Among 12 crystals of three elements, I wanted one with a band gap of 1.678 eV, to within 0.060 eV. The band gap was calculated with LDA in CP2K 2026.2 for one candidate at a time. The crystal structures were relaxed with r2SCAN+rVV10 before these calculations. This table gives the mean atomic mass of each candidate, known before the search.

```
candidate  structure  mean atomic mass (u)
Cd3GeO4           Cm                 59.23
InBN2           C2/m                 38.41
B2SbN           P3m1                 39.35
As4Te3S3        C2/m                 77.87
InB2N3          Cmcm                 29.74
MnSb2F12         P-1                 35.10
Ge3Sn5O8        P4mm                 58.71
MgPbSe2        P-6m2                 97.36
AlBN2          P-6m2                 16.45
HgPbSe2        P-6m2                141.43
InBN2           Pmm2                 38.41
Mo4Te3S5          Cm                 77.24
```

Earlier results for crystals of three elements show that those with a higher mean atomic mass mostly have a smaller band gap. I used this to guide the choice. The search starts at HgPbSe2, whose band gap is 0.000 eV. Since the result is below the target, I picked InBN2 (C2/m), with a lower mean atomic mass of 38.41 u. Its result is 0.194 eV. Below the target, so I went to a lower mean atomic mass. AlBN2 (16.45 u) gives 1.665 eV. This is the crystal I was looking for, so the search ends here.